Which of 8 sheets that contain bromine has a net spin moment per atom of 0.530 μB, within 0.020 μB? The net spin moment per atom is calculated with PBEsol in Quantum ESPRESSO, one candidate at a time.

Below are the candidates with their density of states near the Fermi level, taken from earlier calculations.

```
candidate,DOS within 0.2 eV of the Fermi level (states/eV per atom)
MgCuBr3Cl,0.44
MgFeBr3Cl,0.71
VBrO,0.79
CoPtBr4,1.21
CoPdBr4,1.41
CoBr2,1.69
Ti2Br3Cl3,0.45
FeRuBr6,1.16
```

Earlier results for sheets that contain bromine show that a higher density of states near the Fermi level mostly goes with a larger net spin moment per atom. This guides the choice among these candidates. We start with MgCuBr3Cl, which gives 0.138 μB. Below target. We move to a higher density of states near the Fermi level and calculate FeRuBr6, at 1.16 states/eV per atom. This gives 0.485 μB. The last two results, joined by a straight line, suggest a density of states near the Fermi level of about 1.25 states/eV per atom. Next is CoPtBr4, whose density of states near the Fermi level of 1.21 states/eV per atom comes nearest. It gives 0.535 μB. This crystal meets the target. No further candidates are needed.